Search among crystals that contain rubidium for a target minimum direct gap

The task is to find which of 10 crystals that contain rubidium has a minimum direct gap of 5.138 eV, within 0.200 eV. The minimum direct gap is calculated for one candidate at a time with mBJ in VASP. Geometry relaxation had been carried out with PBE and was not repeated here.

Known values of the mean atomic mass for all candidates are given in the following table.

| candidate | structure | mean atomic mass (u) |
|---|---|---|
| RbBiO2 | R-3m | 81.61 |
| RbCd2BO3F2 | R32 | 45.23 |
| RbHg2BO3F2 | R32 | 64.83 |
| RbClO4 | F-43m | 30.82 |
| RbLiTa2O6 | Amm2 | 55.03 |
| Rb6AlGaO6 | Cm | 50.39 |
| Rb6AlTlO6 | Cm | 60.01 |
| CsRbMg2F6 | P-6m2 | 38.10 |
| CsRbCd2F6 | Fm-3m | 55.72 |
| RbLiTa2O6 | R3m | 55.03 |

For crystals that contain rubidium, earlier results indicate that a higher mean atomic mass mostly goes with a smaller minimum direct gap. The next candidate is chosen on this basis.

1. Starting with RbLiTa2O6 (Amm2), the result is 4.100 eV.
2. Too low. Moving to a lower mean atomic mass, the next run is Rb6AlGaO6 (mean atomic mass 50.39 u), with a result of 4.785 eV.
3. Fitting a straight line to the last two points, the target corresponds to a mean atomic mass near 48.00 u. RbCd2BO3F2, at 45.23 u, is the nearest candidate left and yields 6.073 eV.

The search terminates here, after three runs, with no crystal found. The current results, read against the search rule, indicate a mean atomic mass between 45.23 u and 50.39 u for the wanted crystal. No remaining candidate has a mean atomic mass within these limits. The closest computed value was 4.785 eV, for Rb6AlGaO6.